Goal: find which of 11 films with (0001) faces comes to a surface energy of 2.092 J/m², within 0.090 J/m². I ran CHGNet 0.3.0 in the chgnet package, one candidate after another. From earlier calculations I have the mean nearest-neighbour distance for every candidate:

| candidate | crystal structure | film | mean nearest-neighbour distance (Å) |
|---|---|---|---|
| Fe3Co2(0001) | R-3m | 8.2 Å | 2.374 |
| Si3N4(0001) | P6_3/m | 7.3 Å | 1.692 |
| WSn2(0001) | P6_222 | 5.0 Å | 2.695 |
| SiO2(0001) | P3_221 | 11.0 Å | 1.601 |
| Cs(0001) | hcp | 8.8 Å | 5.489 |
| Cu(0001) | P6_3/mmc | 6.2 Å | 2.530 |
| Ni(0001) | hcp | 16.1 Å | 2.470 |
| Al(0001) | P6_3/mmc | 16.2 Å | 2.838 |
| Mn3Ir(0001) | P6_3/mmc | 8.0 Å | 2.471 |
| Tl(0001) | hcp | 5.6 Å | 3.391 |
| Ir(0001) | hcp | 20.0 Å | 2.694 |

Earlier results for films with (0001) faces show that those with a larger mean nearest-neighbour distance mostly have a lower surface energy. I used this to guide the choice.

For Cs(0001), the first one I calculated, the surface energy is 0.011 J/m². Too low. I moved to Al(0001), whose mean nearest-neighbour distance is smaller at 2.838 Å, and got 0.372 J/m². Below the target, so I went to a smaller mean nearest-neighbour distance. SiO2(0001) (1.601 Å) gives 2.150 J/m². That matches the target of 2.092 J/m² within the tolerance, so this crystal is the one, found after three runs.